The target is a lattice parameter a of 9.289 Å for In5AsP4 (I-4), with a tolerance of 0.010 Å. The setting varied is the pressure. Each run uses PBE+D3 in SIESTA. Calculations are available only at 0, 2, 4 and 6 GPa.

The starting point is 0 GPa. There the value is 9.466 Å. A result that is too high calls for a change of setting. The change is chosen because pressure usually shortens the lattice parameters. 2 GPa is taken next. It yields 9.369 Å. The last two runs define a straight line. It meets the target at about 3.6 GPa. The next run is at 4 GPa, the nearest available setting, and gives 9.284 Å. This value is close enough to the target. The search is complete.